**Setting the in-plane stress of TaNb3VN5 (Cm) by biaxial strain in the (001) plane**

The question is at which biaxial strain in the (001) plane the in-plane stress of TaNb3VN5 (Cm) reaches 7.1 GPa, within 1.0 GPa. I answered it with r2SCAN calculations in VASP 6.6.1. I can only run it at -2, -1, +1 and +2 %.

The first run, at -1 %, gives -7.4 GPa. Right now the value is too low. Since more stretching needs more tensile stress, I moved to +2 %. The value there is 12.9 GPa. From the last two runs, a linear estimate gives about +1.1 %. The closest available choice is +1 %. The result there is 6.7 GPa. This one is within the tolerance. The search is finished.

Below are all the runs I just described, in the order they were made.

```
strain (%)  in-plane stress (GPa)
-1                           -7.4
2                            12.9
1                             6.7
```